We want the biaxial strain in the (001) plane at which MgAg (CsCl type) has a volume per atom of 19.056 Å³, give or take 0.040 Å³. To find it we run PBE calculations with VASP. What we have to work with is a fixed set of settings, namely -1.5, 0, +1.5 and +3 %.

We start at 0 %, which gives 18.526 Å³. What we have so far is too low. Physics helps here: stretching a crystal usually gives it more volume. Following that, the next setting is +1.5 %, and it gives 18.720 Å³. Following a straight line through the last two results lands us near +4.1 %. Running at the closest setting, +3 %, we get 19.048 Å³. So we have hit the target of 19.056 Å³ within the tolerance, and it took three runs in total.

If you want the whole sequence at a glance, every run so far is in the table below, in the order it was made.

| strain (%) | volume per atom (Å³) |
|---|---|
| 0 | 18.526 |
| 1.5 | 18.720 |
| 3 | 19.048 |